Here we're looking for the pressure that gives YAl4BN6 (P3m1) a band gap of 3.998 eV, within 0.008 eV. The calculations are done with HSE06@PBE in GPAW 26.7.0. For the structures, we started from ones relaxed with PBE. We can only run it at 0, 3, 6 and 12 GPa, so those are the settings to pick from.

We start at 3 GPa and get 3.920 eV. The value is below the target, but one run doesn't tell us which way to move. At 0 GPa we get 3.838 eV. From a straight line through the last two runs, the target should be around 5.9 GPa. We run at 6 GPa, the nearest available setting, and get 3.981 eV. We're getting closer, but we need to go further. At 12 GPa we get 4.001 eV. So we're within the tolerance, and that ends the search. Between the runs, exactly 3.998 eV would fall at approximately 11.10 GPa, by interpolation.